Calculations with PBEsol in VASP 6.6.1 are used to find the shear strain between [001] and [010] at which the mean nearest-neighbour distance of Hf2Nb3CN4 (Cm) comes to 2.175 Å, allowing a deviation of 0.001 Å. Only the settings 0, +1.5, +3 and +4.5 % are accessible to calculation.

A first calculation at 0 % yields 2.179 Å.

The first run used a setting at one end of the available range, and its result was too high. Only settings on one side therefore remain, and the next run uses +3 %, which gives 2.170 Å.

On a linear estimate from the preceding two runs, the target should be met near +1.3 %. The next run is at +1.5 %, the nearest setting available, and gives 2.175 Å.

The deviation from the target is within the tolerance, and the search ends here.